Which of 13 crystals of three elements has a lattice thermal conductivity at 300 K of 25.74 W/(m K), to within 4.00 W/(m K)? I answer it with PBEsol in VASP 6.6.1, one candidate after another. We already have the transverse speed of sound for every candidate from earlier calculations. They are:

```
candidate,structure,transverse speed of sound (km/s)
AlB3P4,P-43m,6.1
Mg3ZnO4,R-3m,4.8
ScBSe3,R-3c,2.5
KYTe2,R-3m,2.0
MgZn3S4,P-43m,2.8
ScAl2N3,I-4m2,4.5
Mg3PbSe4,P-43m,1.0
ZnBeS2,P6_3mc,3.6
Zn2BeS3,R3m,3.3
Al3AsP2,P3m1,3.9
Mg3ZnS4,P-43m,2.9
LiNbS2,P6_3/mmc,3.8
HfNiSi,half-Heusler,3.2
```

The choice follows a trend from earlier results for crystals of three elements: a higher transverse speed of sound mostly comes with a higher lattice thermal conductivity at 300 K.

My first calculation is for ScBSe3 and gives 2.47 W/(m K). Since the result lies below the target, I pick ZnBeS2, whose transverse speed of sound is higher at 3.6 km/s. It gives 28.04 W/(m K). This meets the target 25.74 W/(m K) within the tolerance, and the search ends with this crystal.